I want to find the share of Bi replaced by As at which AlBiO3 (R3m) has a lattice parameter c of 7.1403 Å, to within 0.0100 Å. The runs use MACE-MPA-0 in MACE. The calculations can be set up at 0, 25, 50, 75 and 100 %, and at no other settings.

The first run, at 25 %, gives 6.8944 Å. This is below the target. To see how the value responds, I run at 50 % as well and get 6.9856 Å. Linearly, the last two runs point to about 92 %. The run at 100 %, as close as the settings allow, gives 7.1456 Å. The result is within the tolerance, so no further runs are needed. The search took three runs in total.

For reference, here are all of these runs in the order they were carried out.

<table>
<tr><th>share replaced (%)</th><th>c (Å)</th></tr>
<tr><td>25</td><td>6.8944</td></tr>
<tr><td>50</td><td>6.9856</td></tr>
<tr><td>100</td><td>7.1456</td></tr>
</table>